# Selection among crystals of space group I-4m2 that contain selenium by volume per atom

The search covers 12 crystals of space group I-4m2 that contain selenium. Target: a volume per atom of 30.5 Å³, tolerance 0.3 Å³. Each candidate is calculated separately with Stillinger-Weber in LAMMPS. For guidance, the already known mean atomic mass of the candidates is tabulated below.

```
candidate   mean atomic mass (u)
ZnCd4Se5                      91
Zn8Te4Se3S                    81
Cd7Se2S5                      79
Zn5TeSe2S2                    68
Zn2HgSe2S                     87
Cd5TeSe2S2                    91
CdHgSeS                      106
Hg5Se2S3                     126
Hg3Te2Se                     156
Cd5TeSe4                     101
Hg7Se2S5                     123
ZnHg2Se3                     117
```

Guide for crystals of space group I-4m2 that contain selenium: a higher mean atomic mass mostly means a larger volume per atom, according to earlier results. First run: Zn2HgSe2S, giving 23.5 Å³. To raise the value, a crystal with a higher mean atomic mass is taken: Hg3Te2Se, at 156 u. Its result is 31.8 Å³. The last value is too high. Moving to a lower mean atomic mass, the next candidate is Hg7Se2S5, with 123 u. It gives 25.9 Å³. Since the value falls short of the target, Hg5Se2S3 is chosen next for its higher mean atomic mass of 126 u. Result: 26.3 Å³. Search closed without a match. The results so far and the search rule place the wanted crystal at a mean atomic mass between 126 u and 156 u. None of the untried candidates falls in that interval. Closest result: Hg3Te2Se, at 31.8 Å³.